We look for a crystal with a maximum zone-centre phonon frequency without LO shift of 501.41 cm⁻¹ within 20.00 cm⁻¹ among 10 crystals of two elements. Each candidate gets its own HSE06 calculation in VASP 6.6.1. Earlier calculations give the mean nearest-neighbour distance of each candidate, as the following table lists.

| candidate | mean nearest-neighbour distance (Å) |
|---|---|
| PbS (rock salt) | 2.983 |
| CdTe (wurtzite) | 2.841 |
| WO3 (ReO3 type) | 1.895 |
| SiO2 (I-42d) | 1.609 |
| CdSe (zinc blende) | 2.662 |
| GaN (wurtzite) | 1.946 |
| SiGe (zinc blende) | 2.402 |
| CaS2 (Immm) | 2.369 |
| BAs (zinc blende) | 2.066 |
| MgSe (rock salt) | 2.728 |

Earlier results for crystals of two elements show that those with a larger mean nearest-neighbour distance mostly have a lower maximum zone-centre phonon frequency without LO shift. We use this to guide the choice.

1. The first candidate is CdSe, and its maximum zone-centre phonon frequency without LO shift comes out as 163.23 cm⁻¹.
2. We need a smaller mean nearest-neighbour distance and take BAs, with 2.066 Å. It returns 720.46 cm⁻¹.
3. A straight line through the last two results places the target at a mean nearest-neighbour distance of about 2.300 Å. Among the remaining candidates, CaS2 comes nearest, with 2.369 Å, and gives 502.22 cm⁻¹.

With this the target 501.41 cm⁻¹ is reached, and this crystal is our answer. The search uses three runs.